## Screening single layers for a chosen effective hole mass

The question was which of 8 single layers came to an effective hole mass of 0.181 mₑ, within 0.020 mₑ. Candidates were calculated one after the other with PBE in VASP. Values of minimum direct gap from earlier calculations, one per candidate:

| candidate | minimum direct gap (eV) |
|---|---|
| InI | 2.160 |
| ScSbSe3 | 1.399 |
| InBr | 2.436 |
| Hf3Se2S4 | 1.096 |
| Zr2Se3S | 0.605 |
| In2NCl | 0.906 |
| InCl | 2.808 |
| PbBr2 | 3.179 |

For single layers, earlier results showed minimum direct gap and effective hole mass rising together: where the minimum direct gap was larger, the effective hole mass was mostly larger as well. The candidates were chosen accordingly.

The search began with PbBr2. Result: 2.323 mₑ.

To bring the value down toward the target, a smaller minimum direct gap was tried: Zr2Se3S, at 0.605 eV, which gave 0.188 mₑ.

That matched the target of 0.181 mₑ within the tolerance, and the search among crystals stopped here.